Selection of a crystal by change in volume per atom from point defects in crystals that contain selenium

Target: a change in volume per atom of -1.083 %, within 0.200 %. Candidates: 12 point defects in crystals that contain selenium. Method: PBE+D3(BJ) in GPAW 26.7.0, one candidate per run.

Known values of the distance to the site's neighbours, from previous calculations, for all candidates:

| candidate | crystal structure | defect | mean distance to neighbours (Å) |
|---|---|---|---|
| TiSe2 | CdI2 type | Bi-doped, cell of 27 atoms | 2.79 |
| Ga4TeSe2S | P3m1 | Zn-doped, cell of 32 atoms | 2.45 |
| TiSnSe4 | P-3m1 | 6.25% Bi | 3.08 |
| ZrHfSnSe6 | P3m1 | Te-doped, cell of 36 atoms | 2.87 |
| Pt3Se5S | P3m1 | 20% Cl | 2.60 |
| Mo4Se3S5 | P3m1 | As-doped, cell of 36 atoms | 2.53 |
| GaInSe2 | P3m1 | Zn-doped, cell of 32 atoms | 2.51 |
| Ta2W2Te3Se5 | P3m1 | As-doped, cell of 36 atoms | 2.59 |
| Sn3Se2S4 | P-3m1 | Nb-doped, cell of 36 atoms | 2.49 |
| MoTeSe | Pmma | Bi-doped, cell of 24 atoms | 2.93 |
| VMoSeS3 | P3m1 | Sc-doped, cell of 24 atoms | 2.53 |
| Hf2TiSe3S3 | P3m1 | Bi-doped, cell of 36 atoms | 2.88 |

For point defects in crystals that contain selenium, earlier results link a larger distance to the site's neighbours to a larger change in volume per atom in most cases. Candidates are chosen with this in mind.

First, As-doped Ta2W2Te3Se5 is calculated. Result: -0.249 %.

This is too high, so the next candidate has a smaller distance to the site's neighbours: Zn-doped GaInSe2, with 2.51 Å. It gives -1.062 %.

This matches -1.083 % within the tolerance. The search ends here.